Finding the biaxial strain in the (001) plane that gives Ta2Nb2Bi3As (C2) the wanted density

Using LDA in VASP, we look for the biaxial strain in the (001) plane at which Ta2Nb2Bi3As (C2) has a density of 12.71 g/cm³, give or take 0.04 g/cm³. We can only run the calculation at -2, -1, 0, +1 and +2 %.

Our first run is at 0 % and gives 12.52 g/cm³. So far the result is too low. We know that stretching a crystal usually lowers its density, and that points the search toward -2 %. The run with -2 % gave 12.92 g/cm³. Drawing a straight line through the last two results puts the target at about -1.0 %. We run at -1 %, the closest setting available, and get 12.72 g/cm³. That falls within the tolerance, which finishes the search after three runs.